The aim here is to find, among 13 crystals of space group Imm2, one with an effective hole mass of 0.26 mₑ to within 0.03 mₑ. Each candidate is calculated in turn using PBE in GPAW 26.7.0. Earlier calculations give the minimum direct gap of each candidate, as listed below.

```
candidate    minimum direct gap (eV)
SiGe2                          0.714
Al5As2P3                       1.523
Si2SnC3                        1.175
ZrTiPb2O6                      2.834
Zn4CdTe4S                      0.919
Al3As2P                        1.640
Na2Bi2Te3Se                    0.471
ZrTi2SnO8                      1.823
Na2Sb2SeO3                     1.259
Al3Sb2As                       1.053
AlGaInAs3                      0.297
Al2GaSb3                       0.712
HfTiPb2O6                      2.776
```

Earlier work on crystals of space group Imm2 suggests a helpful rule for them: where the minimum direct gap is larger, the effective hole mass is mostly larger as well. This guides the choice. First up is Na2Sb2SeO3, which gives 0.78 mₑ. That is too high, so we turn to a crystal with a smaller minimum direct gap: Na2Bi2Te3Se, whose minimum direct gap is 0.471 eV. It gives 0.28 mₑ. It therefore matches the target of 0.26 mₑ, and the search is complete.